Volume per atom of TaSe2 (R3m) as a function of pressure

The aim was to find the pressure for which the volume per atom of TaSe2 (R3m) equals 20.5 Å³ within 0.1 Å³. All runs used rVV10 in the unnamed plane-wave code. Calculations are available only at the following settings: 0, 2, 4, 6 and 8 GPa.

The first setting, 0 GPa, gives a value of 22.9 Å³. Because pressure lowers the volume per atom, a value that is too high indicates on which side the target lies. The next run was therefore made at 4 GPa and yielded 21.3 Å³. A linear estimate from the last two results places the target near 6.0 GPa. At the closest available setting, 6 GPa, we obtain 20.7 Å³. The value approached the target but did not reach it. A run further along, at 8 GPa, gives 20.2 Å³. Between the neighbouring settings 6 GPa and 8 GPa, the computed values enclose the target of 20.5 Å³, yet both lie outside the tolerance. The best available result is therefore that of 6 GPa, 20.7 Å³. On linear interpolation, the target would be reached at approximately 6.8 GPa.